We want the biaxial strain in the (0001) plane at which the density of Hf3WMo2C3N3 (P31m) reaches 12.264 g/cm³, within 0.040 g/cm³. MACE-MPA-0 calculations in MACE answer this. Our data set gives results at -2, -1, 0, +1 and +2 % only.

At +1 % the calculation gives 11.918 g/cm³. Here stretching a crystal usually lowers its density. Our result is too low, so 0 % is the sensible next step. It yields 12.100 g/cm³.

Fit a straight line to the last two points. It predicts the target at about -0.9 %. At -1 %, the nearest setting, we obtain 12.284 g/cm³. This lies within the tolerance of the target, so the search ends.